Among 8 crystals of the CsCl type, a crystal is sought whose maximum zone-centre phonon frequency without LO shift is 230.15 cm⁻¹, within 5.00 cm⁻¹. Each candidate is calculated in turn with optB88-vdW, using SIESTA. From earlier calculations, the candidates have the following values of mean nearest-neighbour distance.

```
candidate,mean nearest-neighbour distance (Å)
AlRu,2.616
ZnAg,2.745
AlCu,2.603
ZnFe,2.517
AlCo,2.479
VMo,2.662
AlPt,2.694
HfZn,2.838
```

Previous calculations on crystals of the CsCl type show a tendency for the maximum zone-centre phonon frequency without LO shift to be lower when the mean nearest-neighbour distance is larger, and this informs the selection.

First, AlRu is calculated, giving 300.71 cm⁻¹.

This is too high, so a crystal with a larger mean nearest-neighbour distance is taken next: ZnAg, whose mean nearest-neighbour distance is 2.745 Å. It gives 131.47 cm⁻¹.

By a linear estimate from the last two results, the target corresponds to a mean nearest-neighbour distance of about 2.670 Å. The nearest remaining candidate is VMo, at 2.662 Å. It gives 285.71 cm⁻¹.

A linear estimate places the target at a mean nearest-neighbour distance of about 2.692 Å. Among the remaining candidates, AlPt is nearest with 2.694 Å, and its result is 199.83 cm⁻¹.

The search ends here without a match. On the results so far and the rule guiding the search, the sought crystal should have a mean nearest-neighbour distance between 2.662 Å and 2.694 Å, but none of the untried candidates falls in that range. The nearest result was that of AlPt, at 199.83 cm⁻¹.